### Adjusting the pressure to obtain the required density in Sr2PtS2O2 (Imm2)

This section determines, by PBE calculations in GPAW, the pressure that brings the density of Sr2PtS2O2 (Imm2) to 5.97 g/cm³ with a tolerance of 0.03 g/cm³. It should be borne in mind that the workflow permits runs at 0, 3, 6 and 9 GPa alone.

The first run, at 0 GPa, gives 5.76 g/cm³.

It is known that pressure raises the density. With the present value too low, the search therefore moves to 3 GPa, which returns 5.96 g/cm³. The result is within tolerance, which concludes the search.